### Finding the biaxial strain in the (0001) plane that gives VPtSi (P6_3/mmc) the wanted in-plane stress

We seek the biaxial strain in the (0001) plane at which VPtSi (P6_3/mmc) attains an in-plane stress of 6.33 GPa to within 0.70 GPa, determining it through PBEsol calculations in VASP. Calculations are available only at -1.5, -0.75, +0.75 and +1.5 %, so the answer has to be drawn from these settings.

The first run, at -0.75 %, gives -3.59 GPa. The result so far was too low, and since more stretching needs more tensile stress, the next run used +0.75 %, which gave 3.27 GPa.

On a linear estimate the target lies at about +1.42 %, and at +1.5 %, the nearest setting available, one obtains 6.24 GPa. This lies within the tolerance, and the search ended there.